For Sn2Se3S (P2/m), we look for the share of Se replaced by Te that brings the density of states near the Fermi level to 0.50 states/eV per atom, allowing a deviation of 0.01 states/eV per atom, and we do so by running PBE+D3(BJ) calculations in VASP 6.6.1. We should keep in mind that runs are possible only at 16.7, 66.7, 83.3 and 100 %.

Our first run is made at 66.7 % and returns 0.35 states/eV per atom. We are below the target and need a second point to see which way to go. At 16.7 % the calculation gives 0.17 states/eV per atom.

The last step went the wrong way, so we turn to the other side, to 83.3 %. It gives 0.48 states/eV per atom. That step moved the right way yet fell short, so the next run is at 100 %, further along, and it yields 0.50 states/eV per atom. Since this is within the tolerance of the target, the search ends at this point.

It is helpful to see the whole sequence at once, so the table below gives each run described above in the order in which it was carried out.

```
share replaced (%),DOS within 0.4 eV of the Fermi level (states/eV per atom)
66.7,0.35
16.7,0.17
83.3,0.48
100,0.50
```